Among 12 crystals that contain scandium, we look for one with a maximum zone-centre phonon frequency without LO shift of 854 cm⁻¹, within 20 cm⁻¹. We calculate candidates one by one with PET-OMAD-S in UPET 0.3.1. The table lists the volume per atom of every candidate, taken from earlier calculations.

\begin{tabular}{lrr}
\hline
candidate & structure & volume per atom (Å³) \\
\hline
ScPb2BiS6 & Fm-3m & 24.879 \\
Sc2InBN4 & P3m1 & 12.644 \\
Ba2ScVN4 & P4mm & 15.863 \\
Y2Sc5N7 & C2/m & 12.053 \\
Sc3TlB & Pm-3m & 19.816 \\
Sc2CdSe4 & I-4 & 28.794 \\
YSc4N5 & Immm & 11.790 \\
YSc2GaN4 & I-4m2 & 11.708 \\
ScTaB2 & Pmn2\_1 & 11.797 \\
Y2Sc3N5 & I4/mmm & 12.499 \\
ScNbO4 & P2/c & 11.512 \\
Sc3GaO & Pm-3m & 15.889 \\
\hline
\end{tabular}

Among crystals that contain scandium, a larger volume per atom mostly goes with a lower maximum zone-centre phonon frequency without LO shift, according to earlier results. This guides our next pick.

We start with Sc2InBN4, whose maximum zone-centre phonon frequency without LO shift comes out at 1189 cm⁻¹. That is too high, so we turn to a crystal with a larger volume per atom: Sc3TlB, with 19.816 Å³. It gives 439 cm⁻¹. Linear estimate: a volume per atom of about 15.847 Å³. Among the remaining crystals, Ba2ScVN4 (15.863 Å³) comes nearest, and its result is 864 cm⁻¹. With this crystal the search is complete after three runs, since it is the one we are looking for.